The aim was to find the biaxial strain in the (001) plane at which the density of AuSn4 (Ccce) reached 9.063 g/cm³, within 0.009 g/cm³. Calculations with PET-OMAD-S in UPET were used to answer this. Only the settings -2.25, -1.5, -0.75 and 0 % were available for the runs.

Starting at 0 %, the calculated value was 8.997 g/cm³. Because stretching a crystal usually lowers its density, a result that was too low indicated which side to search next. The workflow ran -1.5 % and obtained 9.121 g/cm³. The last two runs, joined by a straight line, pointed to about -0.80 %. At -0.75 %, the closest available setting, the result was 9.058 g/cm³. This met the tolerance, and no further runs were needed. In total, three runs were made.